We searched 11 crystals that contain chromium for a crystal whose density equals 14.520 g/cm³ to within 0.300 g/cm³, calculating one candidate at a time with PBEsol in VASP.

The search was guided by the known mean atomic mass of each candidate, given in the table below.

```
candidate	structure	mean atomic mass (u)
Cr6SiSnB	P-6	52.2
MnCrCoRh	P4/nmm	67.2
CrW	Cmmm	117.9
CrO2	P4_2/mnm	28.0
Zr2Ta3CrN6	P3m1	71.8
CrWO6	P4/mmm	41.5
HfCrAlN3	I4mm	49.9
Na2CrPdF7	Imma	30.7
Cr2Pd5Pt	I4/mmm	103.9
CrFeB8	P2/m	19.4
Cr2WMoSi8	P-1	50.7
```

The choice was guided by earlier results for crystals that contain chromium, in which a higher mean atomic mass mostly went with a higher density. The search began with CrFeB8, which gave 4.514 g/cm³. As the last result was too low, the search moved to a higher mean atomic mass and took Cr2Pd5Pt (103.9 u), giving 12.226 g/cm³. The value was below the target. A crystal with a higher mean atomic mass, CrW at 117.9 u, was calculated next and yielded 14.344 g/cm³. With this result, the crystal that was looked for had been found.